Using PBEsol in VASP 6.6.1, we look for the pressure that brings the mean nearest-neighbour distance of SiGe (zinc blende) to 2.3581 Å, within 0.0030 Å. Only the settings 0, 1.5, 3, 4.5 and 6 GPa are available for runs.

The search begins with a run at 0 GPa, giving 2.3984 Å. The current value is too high. It is known that pressure usually brings the atoms closer together, so 1.5 GPa is the sensible next step. The run at 1.5 GPa gives 2.3842 Å. On a straight line through the two most recent points, the target would be met at about 4.3 GPa. The closest available setting, 4.5 GPa, gives 2.3590 Å. This is within tolerance. The answer is 4.5 GPa, where the value is 2.3590 Å, found after three runs.

The runs mentioned on this page are tabulated below in the sequence they were done.

| pressure (GPa) | mean nearest-neighbour distance (Å) |
|---|---|
| 0 | 2.3984 |
| 1.5 | 2.3842 |
| 4.5 | 2.3590 |